There are 9 films with (11-20) faces to choose from. We want one with an ionisation energy of 6.19 eV, give or take 0.08 eV. We calculate one candidate at a time with LDA in SIESTA 5.4.2. Before these calculations, the structures had been relaxed with a different method, HSE06.

The table below lists the band gap of each candidate. These values come from earlier calculations.

\begin{tabular}{lrrr}
\hline
candidate & crystal structure & film & band gap (eV) \\
\hline
ZnHgS2(11-20) & R3m & 4.0 Å & 2.20 \\
BaMg2As2(11-20) & P-3m1 & 13.4 Å & 1.27 \\
ZnInAsSe(11-20) & R3m & 8.3 Å & 1.33 \\
MgSnPbSe3(11-20) & P3m1 & 8.3 Å & 1.31 \\
Mg3N2(11-20) & R-3c & 8.1 Å & 0.57 \\
RbGaSbH(11-20) & P3m1 & 8.7 Å & 1.41 \\
Zn2Cd2SeS3(11-20) & R3m & 10.0 Å & 1.77 \\
ZnInAsTe(11-20) & R3m & 4.3 Å & 1.76 \\
CuScO2(11-20) & R-3m & 6.4 Å & 2.56 \\
\hline
\end{tabular}

The choice was guided by earlier results for films with (11-20) faces. In that group, those with a larger band gap mostly have a higher ionisation energy.

For Zn2Cd2SeS3(11-20), the first candidate, we get 5.94 eV.

This is too low. So we pick a crystal with a larger band gap: ZnHgS2(11-20), with 2.20 eV. It gives 6.14 eV.

This result is within the tolerance, so the search is over. This is the crystal we wanted.